The aim was to find the biaxial strain in the (0001) plane at which the density of Mg2GeO4 (P-3m1) reached 3.874 g/cm³, within 0.006 g/cm³. This was determined by calculations with PBE in GPAW 26.7.0. The runs were restricted to the following settings: -1, -0.5, 0, +0.5 and +1 %.

The run at +1 % came first and gave 3.778 g/cm³. It was known that stretching a crystal usually lowers its density. As the value was too low, +0.5 % was chosen next, and it gave 3.809 g/cm³. The straight line through the two most recent results crossed the target near -0.55 %. At -0.5 %, the nearest available setting, the result was 3.872 g/cm³. The result lay within the tolerance around the target of 3.874 g/cm³, so no further run was made.